Among 12 mercury-doped crystals, one with a substitution energy of 3.41 eV, within 0.10 eV, is sought. The substitution energy is calculated for one candidate at a time at the PBE level with VASP 6.6.1. The change in volume per atom of each candidate, as known from earlier calculations, is listed in the following table.

```
candidate   crystal structure                                                                defect  change in volume (%)
Ti2GaCuO6                  R3                                            Hg-doped, cell of 40 atoms                 3.470
K2NaCl3                 P-3m1                                            Hg-doped, cell of 24 atoms                 2.148
Li2CdPb               Heusler                                            Hg-doped, cell of 32 atoms                -0.030
NaBiO3                    R-3                                            Hg-doped, cell of 30 atoms                 1.239
NbAl2Ni                 I-4m2                                            Hg-doped, cell of 36 atoms                 1.164
YAgO2                P6_3/mmc  Hg-doped, +1.2% biaxial strain in the (0001) plane, cell of 32 atoms                 1.178
InPt5As                P4/mmm                                            Hg-doped, cell of 28 atoms                 0.217
Ti3Ir                   Pm-3n                                            Hg-doped, cell of 32 atoms                 1.392
AlIn2As3                I-4m2                                            Hg-doped, cell of 30 atoms                 1.473
Al2Ga2AsN3               P3m1                                            Hg-doped, cell of 32 atoms                 2.535
NaNO3                    R-3c                                            Hg-doped, cell of 40 atoms                 3.889
Al2O3                    C2/m                                            Hg-doped, cell of 30 atoms                 5.098
```

Earlier results for mercury-doped crystals show that a larger change in volume per atom mostly goes with a higher substitution energy, and this trend is used to guide the choice of candidates. The first candidate, Hg-doped NaBiO3, yields a substitution energy of 2.64 eV. As the result is too low, Hg-doped AlIn2As3 is calculated next, its change in volume per atom of 1.473 % being larger. It yields 1.62 eV. For Hg-doped AlIn2As3, the deviation from the target increases rather than decreases, which shows that the change in volume per atom is not all that matters. The search proceeds. As the result is too low, Hg-doped Al2Ga2AsN3 is calculated next, its change in volume per atom of 2.535 % being larger. It yields 3.67 eV. A linear estimate from the last two results puts the target near a change in volume per atom of 2.400 %. The nearest remaining candidate, Hg-doped K2NaCl3, with 2.148 %, yields 3.44 eV. With this value, the target of 3.41 eV is reached, and this crystal was taken as the answer after four runs.